Ca3BBr3N2 (R32): biaxial strain in the (0001) plane needed for a given volume per atom

Target: volume per atom of 24.46 Å³ for Ca3BBr3N2 (R32), within 0.05 Å³. Setting to vary: biaxial strain in the (0001) plane. Calculations with PBEsol in VASP 6.6.1. Settings are limited to 0, +1, +2 and +3 %. Other values cannot be run.

Run 1, at 0 %, gives 24.14 Å³. So far the value is too low. We know that stretching a crystal usually gives it more volume. That points to +1 %, which gives 24.43 Å³. Target met. +1 % gives 24.43 Å³. Total: two runs.